Search over biaxial strain in its plane for a chosen band gap of InSbTe3 (single layer)

This search determined the biaxial strain in its plane at which the band gap of InSbTe3 (single layer) equalled 0.287 eV within 0.006 eV, using PBEsol+D3+SOC in GPAW 26.7.0. Structural relaxation had been carried out earlier with a different method, PBEsol. The available settings were limited to -0.75, 0, +0.75 and +1.5 %, and no runs were made at other values.

A first calculation at 0 % yielded 0.203 eV. The result fell short of the target, but one run alone did not indicate the direction. A second run at -0.75 % gave 0.165 eV. The straight line through the two most recent results crossed the target near +1.66 %. At +1.5 %, the nearest available setting, the result was 0.287 eV. This met the tolerance, and the search stopped after three runs.